# Finding a crystal of the right band gap among crystals that contain zinc

The question is which of 9 crystals that contain zinc has a band gap of 0.56 eV to within 0.05 eV. The band gap is obtained candidate by candidate from r2SCAN+D3(BJ) calculations in the unnamed code. The crystal structures had been relaxed beforehand with a different method, PBE.

The mean atomic mass is already known for every candidate and is listed below:

| candidate | structure | mean atomic mass (u) |
|---|---|---|
| Zn2Cd3S5 | Cm | 63 |
| Zn2Hg3Te3Se2 | R3m | 127 |
| Mg3Zn4CdO8 | Pm | 36 |
| Zn2Cd2Te3Se | R3m | 102 |
| Zn3CdO4 | P3m1 | 47 |
| ZnHg2Se3 | C2 | 117 |
| MgZn7O8 | Pm | 38 |
| ZnCd2HgSe4 | Cm | 101 |
| ZnHg2Te3 | C2 | 142 |

For crystals that contain zinc, earlier results indicate that the mean atomic mass and the band gap mostly move in opposite directions, with a higher mean atomic mass going with a smaller band gap. We let this guide the search. We start with MgZn7O8 and obtain a band gap of 1.42 eV. The value is too high. A higher mean atomic mass should help, so we take ZnCd2HgSe4, whose mean atomic mass is 101 u, and obtain 0.51 eV. This is the crystal we were looking for, so the search ends here after two runs.